Searching crystals of 5 elements for a wanted band gap

Using mBJ in VASP 6.6.1, we calculate the band gap of 12 crystals of 5 elements, one at a time, until we find one at 5.1 eV within 0.1 eV. The structures used here come from an earlier relaxation with PBE.

The mean atomic mass of the candidates is already available and is listed here.

| candidate | structure | mean atomic mass (u) |
|---|---|---|
| KLiTaNbO6 | R3 | 42 |
| Na2NiH4Se2O10 | P-1 | 22 |
| ZnGa2Cd2GeO8 | Cm | 45 |
| LuScAlGaO6 | Cm | 41 |
| MgZn2CdSn2O8 | Pm | 45 |
| Pb4TeSeSO | P2/m | 135 |
| Mg4SiGe2SnN8 | P1 | 31 |
| HfSi3GeSnN8 | Pm | 40 |
| NaLiTaNbO6 | R3 | 40 |
| Mg4Hf2SiSnN8 | P1 | 45 |
| BaSrZrHfO6 | I-4 | 59 |
| NaTaAgSbO6 | R3 | 53 |

Earlier results for crystals of 5 elements show that those with a higher mean atomic mass mostly have a smaller band gap. We use this to guide the choice among the candidates. The search opens with NaTaAgSbO6, whose calculated band gap is 2.0 eV. The result is below the target. We therefore move to a lower mean atomic mass and try Na2NiH4Se2O10 (22 u), which gives 5.1 eV. This is the crystal that meets the target, found after two runs.